In this exercise, we look for the biaxial strain in the (001) plane at which SrFeO2 (P4/mmm) has a volume per atom of 13.264 Å³, to within 0.020 Å³. The calculations use PBEsol in GPAW. Keep in mind that runs exist for 0, +0.8, +1.6 and +2.4 % only.

The calculation at 0 % comes out at 12.909 Å³. At this point the result is too low, and stretching a crystal usually gives it more volume. The search therefore continues with +1.6 %, which yields 13.151 Å³. A linear estimate based on the last two runs points to about +2.35 %. We take the nearest available setting, +2.4 %, which gives 13.273 Å³. That is close enough to the target of 13.264 Å³, and we stop after three runs.